**AlAs (zinc blende): finding the pressure that gives the wanted mean nearest-neighbour distance**

Our target is a mean nearest-neighbour distance of 2.4222 Å for AlAs (zinc blende), within 0.0030 Å. We vary the pressure and calculate each setting with PBE in Quantum ESPRESSO. We restrict the search to 0, 2, 4 and 6 GPa, since the setup allows runs at these settings only.

We begin with a run at 0 GPa, which gives 2.4828 Å. The result so far is too high. Since pressure usually brings the atoms closer together, the search moves to 2 GPa, which gives 2.4597 Å. A linear estimate from the last two runs puts the target near 5.2 GPa. We run the nearest available setting, 6 GPa, and get 2.4208 Å. The result matches 2.4222 Å within the tolerance, and the search stops after three runs.